We seek the strain along [010] under uniaxial stress that brings the transverse strain of NiPt7Si7Ge (Pm) to 1.132 %, within 0.100 %, using PET-OMat-S calculations in UPET. The admissible settings are -2.4, -1.2, +1.2 and +2.4 %, and no others.

The first run is at −1.2 % and gives 0.587 %.

Result so far: too low. Known relation: a crystal that is stretched in one direction usually shrinks across it. Next setting accordingly: −2.4 %. Value: 1.128 %. This is close enough to the target, and the search ends here after two runs.